## Screening crystals that contain oxygen by mean nearest-neighbour distance

Which of 12 crystals that contain oxygen has a mean nearest-neighbour distance of 2.00 Å, within 0.01 Å? Each candidate is calculated in turn. The calculations use MACE-MPA-0 in MACE 0.3.16.

Known values of the mean atomic mass for the candidates are these.

```
candidate  structure  mean atomic mass (u)
KLaTa2O6       Fm-3m                 63.59
Cu6PbO5         I4mm                 55.71
HfTaGe2O8       C222                 52.72
Ti4In2SiO      P-3m1                 58.15
LiAlO2      I4_1/amd                 16.48
WO3          P-42_1m                 57.96
CaO2          I4/mmm                 24.03
Ti3NbO8         P2/m                 30.37
MnGeO3           R-3                 35.11
Ba2ZnOsO6      Fm-3m                 62.63
CaMnO3          Pnma                 28.60
SrCuSeO         Cmcm                 61.53
```

The candidates are crystals that contain oxygen. For such crystals that contain oxygen, earlier results link a higher mean atomic mass with a larger mean nearest-neighbour distance in most cases. The choice relies on this link.

First candidate: LiAlO2. The calculation gives 1.91 Å. That is too low. The next candidate has a higher mean atomic mass. It is CaO2, with a mean atomic mass of 24.03 u. It gives 1.83 Å. With CaO2, the result drifted away from the target. So the mean atomic mass is only a rough guide. The search goes on. Since the value is below the target, MnGeO3 follows, with its higher mean atomic mass of 35.11 u. It gives 1.95 Å. Too low. The next pick is HfTaGe2O8, whose mean atomic mass is higher, at 52.72 u. The result is 2.00 Å. It matches the target of 2.00 Å. The search stops after four runs.